We seek the pressure that brings the effective hole mass of WMoSe2S2 (P3m1) to 0.759 mₑ. The tolerance is 0.003 mₑ. Calculations use PBE+D3(BJ) in VASP 6.6.1. Calculations are available only at 0, 0.5, 1, 1.5 and 2 GPa.

Run one uses 0 GPa and gives 0.804 mₑ.

The search began at an end of the available settings. That result exceeds the target. The next candidate is 1 GPa, on the only side left. It yields 0.760 mₑ.

The target is reached within the tolerance. In total, two runs were made.